Picking from crystals of space group Cmmm the crystal closest to a target maximum zone-centre phonon frequency without LO shift

Which of these 15 crystals of space group Cmmm has a maximum zone-centre phonon frequency without LO shift of 160.77 cm⁻¹, within 20.00 cm⁻¹? We find out by calculating one candidate after another with MACE-MPA-0 in MACE.

For every candidate, the volume per atom is available from earlier calculations. They are listed below.

\begin{tabular}{lr}
\hline
candidate & volume per atom (Å³) \\
\hline
Ge7SnSe4S4 & 22.16 \\
ZrSi & 18.21 \\
HfSn3Se8 & 26.80 \\
ErWO4 & 13.35 \\
TiPbS4 & 23.32 \\
Ga3Ru5 & 14.11 \\
NbW & 17.01 \\
BaSr2Ti3O9 & 12.54 \\
In3Ni2Au & 19.40 \\
BaSr2Zr3O9 & 14.99 \\
TaW & 16.99 \\
BaSr2Hf3O9 & 14.42 \\
Ba2SrPb3O9 & 16.22 \\
NbVS4 & 18.97 \\
NaLaZr2O6 & 13.94 \\
\hline
\end{tabular}

The choice is guided by earlier results for crystals of space group Cmmm, in which a larger volume per atom mostly meant a lower maximum zone-centre phonon frequency without LO shift. ZrSi first. Its maximum zone-centre phonon frequency without LO shift is 309.52 cm⁻¹. Too high. So next a crystal with a larger volume per atom: In3Ni2Au, whose volume per atom is 19.40 Å³. It gives 197.06 cm⁻¹. Above target. Next is Ge7SnSe4S4, with a larger volume per atom of 22.16 Å³. Result: 209.88 cm⁻¹. The rule of thumb fails for Ge7SnSe4S4: its result moves away from the target. The volume per atom is not the whole story, and we keep going. Since that is too high, we pick a crystal with a larger volume per atom, namely TiPbS4 at 23.32 Å³. It gives 314.38 cm⁻¹. TiPbS4 went the wrong way, against the rule of thumb. The volume per atom does not decide everything. We continue. Since that is too high, we pick a crystal with a larger volume per atom, namely HfSn3Se8 at 26.80 Å³. It gives 167.55 cm⁻¹. That matches the target of 160.77 cm⁻¹, so this crystal is the one, found after five runs.